To find the biaxial strain in the (001) plane at which Ba3Zr2S7 (I4/mmm) has a volume per atom of 26.656 Å³ (within 0.050 Å³), I ran a series of r2SCAN+D3(BJ)-ATM calculations with the unnamed code. The choice is restricted to -2.4, -1.6, -0.8 and 0 %, since those are the only settings at which runs can be made.

At -1.6 %, the first result is 26.024 Å³.

The value so far is too low, and since stretching a crystal usually gives it more volume, the next setting to try is 0 %, which gives 26.633 Å³. The result is within the tolerance, which ends the search after two runs.